Which of 13 crystals of space group P6/mmm that contain rhenium has a density of 8.406 g/cm³, within 0.500 g/cm³? Candidates are calculated one after another with PBE in the unnamed plane-wave code. The table lists the candidates with their known mean atomic masses.

| candidate | mean atomic mass (u) |
|---|---|
| GaRe2Sb3 | 134.57 |
| CuRe2 | 145.32 |
| OsRe2 | 187.55 |
| SrRe3 | 161.56 |
| Sc3Re | 80.27 |
| Rb2Re | 119.05 |
| RbRe2 | 152.63 |
| Sc2Re | 92.04 |
| RhRe | 144.56 |
| ReSbC3 | 68.80 |
| ReP2 | 82.72 |
| BeRe2O3 | 71.57 |
| RuRe4W | 171.62 |

Among crystals of space group P6/mmm that contain rhenium, a higher mean atomic mass has mostly gone with a higher density in earlier results, and the search uses this to choose.

1. A first calculation, for Sc3Re, yields 6.568 g/cm³.
2. With the result too low, Sc2Re is chosen for its higher mean atomic mass of 92.04 u. It returns 8.343 g/cm³.

Here the crystal that was looked for is found, and no further candidates are needed.